# Determination of the biaxial strain in the (0001) plane at which Ga3InB4O12 (R32) attains a specified mean nearest-neighbour distance

This record addresses the following question: at which biaxial strain in the (0001) plane does the mean nearest-neighbour distance of Ga3InB4O12 (R32) reach 1.500 Å, within 0.001 Å? The answer is determined by calculations with MACE-MPA-0+D3(BJ) in MACE. Calculations are available only at the following settings: -2.4, -1.6, -0.8 and 0 %.

The search begins at 0 %, where the result is 1.510 Å.

As stretching a crystal usually moves its atoms apart, and the value obtained so far was too high, the search continued with -1.6 %. The result was 1.500 Å.

As the result falls within the tolerance, the search is complete.